For WC (WC type), the question is which biaxial strain in the (0001) plane yields a c-axis Drude plasma energy of 2.913 eV, within 0.030 eV. The answer is sought through r2SCAN calculations performed with the unnamed code. Results can be obtained at 0, +1, +2 and +3 %. Intermediate or additional settings are not available.

At +3 %, the initial calculation yields 2.557 eV. An extreme setting was used for the first run, and the resulting value fell short of the target. The remaining settings all lie on one side of it. Of these, +2 % came next and gave 2.718 eV. From the last two runs, a linear estimate puts the target at approximately +0.8 %. The nearest setting that can be used is +1 %, which gives 2.904 eV. This meets the target within the tolerance. The search concludes after three runs.